### Finding the share of Os replaced by Be that gives Ti2MnOs (Heusler) a chosen mean nearest-neighbour distance

Here the task is to find the share of Os replaced by Be that brings the mean nearest-neighbour distance of Ti2MnOs (Heusler) to 2.5847 Å, with a tolerance of 0.0030 Å. The runs are done with PBE in the unnamed code. Runs are possible at 0, 25, 50, 75 and 100 %, and at no other settings.

I begin at 0 %, which gives 2.6386 Å. My first run used a setting at one end of the range, and the value came out too high. That leaves settings on one side only, so I try 25 % next, which gives 2.6134 Å. Drawing a straight line through the last two results, I expect the target near 53 %. I take the closest available setting, 50 %, and get 2.6028 Å.

A linear estimate based on the last two runs points to about 93 %. At 100 %, the nearest available setting, the result is 2.5689 Å. From a straight line through the two latest points I estimate about 77 %. So I run at 75 %, the nearest setting available, and find 2.5834 Å. That meets the target 2.5847 Å within the tolerance, and I stop.